At which biaxial strain in the (0001) plane does the density of CdCu2SnO4 (P-3m1) reach 5.96 g/cm³, within 0.01 g/cm³? We answer this with PBEsol calculations in VASP. Calculations can be done at -0.75, 0, +0.75 and +1.5 % only, which sets the resolution of the answer.

Starting from 0 %, the calculation returns 6.06 g/cm³. The current result is too high, and stretching a crystal usually lowers its density. The search accordingly continues with +1.5 % and obtains 5.94 g/cm³. The target lies between the results at 0 % and +1.5 %, so we run at +0.75 %, which lies between them. It gives 6.00 g/cm³. The search ends without a match. Settings +0.75 % and +1.5 % are neighbours, and their results enclose 5.96 g/cm³, yet both fall outside the tolerance. Closest is +1.5 % at 5.94 g/cm³. Linear interpolation puts the target near +1.25 %.